### Finding a crystal with a chosen transverse speed of sound among crystals of space group P2/m that contain sulfur

This section records a search among 11 crystals of space group P2/m that contain sulfur for one with a transverse speed of sound of 2.213 km/s, with a tolerance of 0.030 km/s. Candidates are calculated one after another with MACE-MPA-0 using MACE.

The table below gives the mean nearest-neighbour distance of each candidate, taken from earlier calculations.

```
candidate    mean nearest-neighbour distance (Å)
Mg3Sn3Se2S4                                2.687
NaW2S4                                     2.493
NaV2S4                                     2.443
Ge2Sn4Se3S3                                2.882
Ge4Te2SeS                                  2.834
Pb4TeSeS2                                  3.059
NaFe2S4                                    2.352
Cd2Sn4Se3S3                                2.871
AlCdS2Cl                                   2.468
PdPtS2                                     2.343
Pb8TeSe6S                                  3.102
```

Previous work on crystals of space group P2/m that contain sulfur shows that a larger mean nearest-neighbour distance usually goes with a lower transverse speed of sound. Within crystals of space group P2/m that contain sulfur, this serves as a guide when choosing which candidate to calculate.

The first calculation, for AlCdS2Cl, yields 2.455 km/s. This is too high, so the next candidate has a larger mean nearest-neighbour distance: Mg3Sn3Se2S4, with 2.687 Å. It gives 2.222 km/s. This is the crystal sought, as its value is close enough to 2.213 km/s.